Among 10 crystals that contain bromine, we want one whose volume per atom comes to 34.044 Å³, within 0.700 Å³. The calculations use LDA in CP2K 2026.2, one candidate at a time. Here is the mean atomic mass of each candidate, which is already known:

| candidate | structure | mean atomic mass (u) |
|---|---|---|
| Hg2BiBr | R3m | 172.52 |
| Cd2IBr3 | P-6m2 | 98.57 |
| InCuBr3 | P2_1/c | 83.62 |
| CrBrO | Pmmn | 49.30 |
| Zn3Br4F2 | I4/mmm | 61.53 |
| Cs2Pb2IBr5 | Cmmm | 120.66 |
| Cs2SI3Br3 | R3m | 102.03 |
| Sc2PBr | P4/mmm | 50.20 |
| Cs2Ga2Br3Cl3 | Fmm2 | 75.13 |
| Zn2PBr | R3m | 60.41 |

Earlier results tell us something useful about crystals that contain bromine: when the mean atomic mass is higher, the volume per atom is mostly larger as well. This guides which candidate we pick. First we calculate Zn3Br4F2 and get a volume per atom of 23.016 Å³. Too low. So we look for a higher mean atomic mass and choose Cs2Pb2IBr5, at 120.66 u. Its result is 39.673 Å³. If we draw a straight line through the last two results, the target falls at a mean atomic mass of about 100.68 u. The closest remaining candidate is Cs2SI3Br3 (102.03 u), which gives 34.388 Å³. So this is the crystal we were looking for, and the search stops here after three runs.